The question for Mn3Fe3GeSn (P-6m2) is at which pressure its mean nearest-neighbour distance reaches 2.50 Å, within 0.01 Å. I am answering it with CHGNet 0.3.0 calculations in the chgnet package. Runs are possible only at 0, 2.5, 5 and 10 GPa, so the answer has to come from these settings.

My first calculation was at 10 GPa. The result is 2.46 Å.
The value so far was too low. Since pressure usually brings the atoms closer together, I moved to 2.5 GPa, on the side this points to, and obtained 2.50 Å.
Since this is within the tolerance, no further runs were needed.